**Adjusting the lattice parameter a of MoPI (P-6m2) by varying the pressure**

For MoPI (P-6m2), the pressure is to be found at which the lattice parameter a comes to 3.33 Å ± 0.01 Å. Each setting is calculated with PBE+D3(BJ) in GPAW. Within this protocol, a run can be made at each of 0, 1.5, 3 and 6 GPa, and at no setting outside this list.

The first run, at 0 GPa, gives 3.36 Å. So far the result is too high. It is known that pressure usually shortens the lattice parameters. The search therefore continues with 3 GPa, and the calculation returns 3.31 Å. Assuming a straight-line dependence through the last two runs, the target would be met at about 1.8 GPa. At 1.5 GPa, the nearest available setting, the result is 3.33 Å. The result lies close enough to the target of 3.33 Å, and the search stops after three runs.

For reference, every run from the steps above is collected here in the order it was made.

```
pressure (GPa)  a (Å)
0                3.36
3                3.31
1.5              3.33
```